Screening of crystals of two elements for a target maximum zone-centre phonon frequency without LO shift

It is to be found which of 11 crystals of two elements reaches a maximum zone-centre phonon frequency without LO shift of 235.38 cm⁻¹ to within 10.00 cm⁻¹. For this, MACE-MPA-0 calculations in MACE are run on one candidate at a time. Below, the candidates are listed together with their mean nearest-neighbour distance, known from earlier calculations.

| candidate | mean nearest-neighbour distance (Å) |
|---|---|
| NiW2 (fluorite) | 2.49 |
| HfS (WC type) | 2.61 |
| Ru2Si5 (P4/mmm) | 2.35 |
| Ru3Sb (Pmmn) | 2.73 |
| CoSi2 (fluorite) | 2.33 |
| Re2Si (P6_3/mmc) | 2.52 |
| NiRu2 (P-3m1) | 2.62 |
| TaCo3 (Cu3Au type) | 2.58 |
| HfRu (CsCl type) | 2.81 |
| LaBi2 (Cmmm) | 3.37 |
| FeS2 (Pnnm) | 2.22 |

Earlier results for crystals of two elements show that those with a larger mean nearest-neighbour distance mostly have a lower maximum zone-centre phonon frequency without LO shift. This trend is used to guide the choice of candidates.

1. A first calculation was made for LaBi2, giving 105.31 cm⁻¹.
2. The value is too low. The search moves to a smaller mean nearest-neighbour distance. For HfRu, with 2.81 Å, the result is 146.09 cm⁻¹.
3. To bring the result up, a candidate with a smaller mean nearest-neighbour distance is needed. The next calculation is for TaCo3, with a mean nearest-neighbour distance of 2.58 Å, and gives 230.63 cm⁻¹.

With this result, the crystal sought is identified, and the search is stopped.